Maximum zone-centre phonon frequency without LO shift of crystals of space group Pm-3m: locating a target value

Task: find, among 10 crystals of space group Pm-3m, a crystal whose maximum zone-centre phonon frequency without LO shift is 488.09 cm⁻¹ (tolerance 30.00 cm⁻¹). Method: r2SCAN, program: VASP 6.6.1, one candidate per run.

Known in advance for every candidate: the mean atomic mass.

| candidate | mean atomic mass (u) |
|---|---|
| Lu3InN | 130.75 |
| HfIn3N4 | 72.37 |
| CaB6 | 14.99 |
| Sc3PbB | 70.58 |
| SrB6 | 21.78 |
| BaB6 | 28.88 |
| Lu3AlC | 112.78 |
| Mg3ZnS4 | 33.32 |
| LaB6 | 29.11 |
| Y3InN | 79.11 |

Among crystals of space group Pm-3m, a higher mean atomic mass has mostly gone with a lower maximum zone-centre phonon frequency without LO shift in earlier results. The search uses this as a guide. The first candidate is LaB6. Its maximum zone-centre phonon frequency without LO shift comes out at 1265.89 cm⁻¹. The last result is too high, so the next candidate has a higher mean atomic mass: Lu3AlC, with 112.78 u. It gives 405.93 cm⁻¹. To raise the result, Y3InN is taken next, with a lower mean atomic mass of 79.11 u. It gives 407.50 cm⁻¹. Since the value is below the target, we move to a lower mean atomic mass and take Sc3PbB, whose mean atomic mass is 70.58 u. The result is 474.19 cm⁻¹. This is the crystal that was looked for. The search took four runs.